Using CP2K 2026.2 with LDA, candidates among 11 films that contain magnesium are calculated one by one until one has an electron affinity of 3.481 eV, within 0.080 eV. The crystal structures were relaxed beforehand with r2SCAN.

Known band gap values for the candidates, from earlier calculations:

| candidate | crystal structure | film | band gap (eV) |
|---|---|---|---|
| Cs2MgCdBr6(10-10) | P-3m1 | 13.1 Å | 3.204 |
| MgSnAs2(110) | I-42d | 6.5 Å | 0.483 |
| MgTiO3(0001) | R-3 | 13.9 Å | 3.528 |
| MgCdSe2(11-20) | R-3m | 7.9 Å | 0.389 |
| MgCdS2(11-20) | P3m1 | 4.1 Å | 2.791 |
| MgTe(11-20) | wurtzite | 11.4 Å | 2.488 |
| Mg3Se2S(11-20) | P3m1 | 6.2 Å | 2.509 |
| MgCdTe2(11-20) | P3m1 | 9.2 Å | 2.004 |
| MgS2(11-20) | R-3m | 3.9 Å | 1.489 |
| Mg2Ge(111) | antifluorite | 11.0 Å | 0.523 |
| Mg2PCl(11-20) | P-6m2 | 6.7 Å | 1.201 |

For films that contain magnesium, earlier results link a larger band gap with a smaller electron affinity in most cases. Candidates are picked with this in mind. For MgCdSe2(11-20), taken first, the electron affinity is 4.832 eV. The result is above target. Next comes Mg3Se2S(11-20), whose band gap is larger at 2.509 eV, and it gives 3.511 eV. It meets the target of 3.481 eV. This is the crystal sought.